### Finding the thickness of a hydrogen-capped film with (001) faces that gives Sn (diamond) a chosen electron affinity

The question is this. At which thickness of a hydrogen-capped film with (001) faces does the electron affinity of Sn (diamond) reach 4.498 eV, within 0.030 eV? We answer it with calculations using PBEsol in VASP. The choice is restricted. Runs are possible at 6.5, 9.8, 13.1 and 16.4 Å, and not at values in between.

The first run, at 6.5 Å, gives 3.869 eV. The opening run, at one extreme of the settings, fell short of the target. Because of this, only settings on one side are left. We try 9.8 Å next and obtain 4.179 eV. The direction was right and the step too short. A run further on, at 16.4 Å, gives 4.481 eV. That is close enough to 4.498 eV, and we can stop here.

The runs described so far are gathered below. Each row is one run, listed in the order in which it was made.

| thickness (Å) | electron affinity (eV) |
|---|---|
| 6.5 | 3.869 |
| 9.8 | 4.179 |
| 16.4 | 4.481 |